Among 9 crystals of space group P-3m1 that contain oxygen, I looked for a minimum direct gap of 0.78 eV to within 0.10 eV, calculating one candidate at a time with rev-vdW-DF2 in Quantum ESPRESSO.

I started from the known mean atomic mass of each candidate:

| candidate | mean atomic mass (u) |
|---|---|
| Mg2H2O3 | 14.1 |
| Zn3H4O5 | 23.3 |
| Y2Ge2O5 | 44.8 |
| Cd3H4O5 | 35.1 |
| WMoO4 | 57.3 |
| Mg3H4O5 | 13.1 |
| Ga2Cd2O5 | 49.4 |
| NiO2 | 30.2 |
| GeSnO4 | 42.6 |

For crystals of space group P-3m1 that contain oxygen, earlier results show a clear tendency: a higher mean atomic mass mostly comes with a smaller minimum direct gap. I let this guide the choice.

1. The search opens with Zn3H4O5, whose minimum direct gap turns out to be 1.72 eV.
2. Since the value is too high, I chose NiO2, with a mean atomic mass of 30.2 u, which is higher. The result is 1.04 eV.
3. Fitting a straight line to the last two results suggests a mean atomic mass of about 32.8 u. The nearest remaining candidate, Cd3H4O5 with 35.1 u, gives 0.79 eV.

With this, the search is over: this crystal is the one I was after.